## Finding the pressure that gives YbWSnO6 (P4mm) the wanted volume per atom

Goal: the pressure that brings the volume per atom of YbWSnO6 (P4mm) to 12.853 Å³, within 0.030 Å³. Each run is a calculation with r2SCAN in the unnamed plane-wave code. The setup allows runs at 0, 3, 6 and 9 GPa, with no settings in between or beyond these.

At 0 GPa the result is 13.404 Å³. The value so far is too high. Since pressure lowers the volume per atom, the next run moves to 6 GPa, which gives 13.019 Å³. Linearly, the last two runs point to about 8.6 GPa. The run at 9 GPa, as close as the settings allow, gives 12.849 Å³. With this result inside the tolerance, the search is complete after three runs.